Among 11 crystals of space group R3, we look for one with a formation energy of -1.9808 eV/atom, within 0.1000 eV/atom. Each candidate is calculated in turn with PBEsol in VASP.

The candidates and their mean nearest-neighbour distances, as found in earlier calculations, are these:

| candidate | mean nearest-neighbour distance (Å) |
|---|---|
| Ru4SiSn3 | 2.514 |
| AlInSn2O6 | 2.008 |
| YTiAl2O6 | 1.952 |
| MgZnSiSnO6 | 1.872 |
| LiAlSn2O6 | 1.967 |
| Nb2GeO6 | 1.904 |
| GaFeBi2O6 | 2.015 |
| CuAuSn2 | 2.635 |
| Cd2SiSnO6 | 1.922 |
| Ru4SiC3 | 2.030 |
| Na7Pt4Sb | 2.726 |

Within crystals of space group R3, earlier results link a larger mean nearest-neighbour distance to a higher formation energy in most cases. This points the search to the next candidate.

The first candidate is AlInSn2O6, with a formation energy of -1.8250 eV/atom.

To lower the result, we choose YTiAl2O6, whose mean nearest-neighbour distance of 1.952 Å is smaller. The calculation gives -3.1144 eV/atom.

To raise the result, we choose LiAlSn2O6, whose mean nearest-neighbour distance of 1.967 Å is larger. The calculation gives -2.1147 eV/atom.

No crystal meeting the condition was found in three runs. Taken together with the guiding rule, the results narrow the wanted mean nearest-neighbour distance to the interval between 1.967 Å and 2.008 Å. The untried candidates all lie outside it, so the search ends. The closest value obtained was -2.1147 eV/atom, for LiAlSn2O6.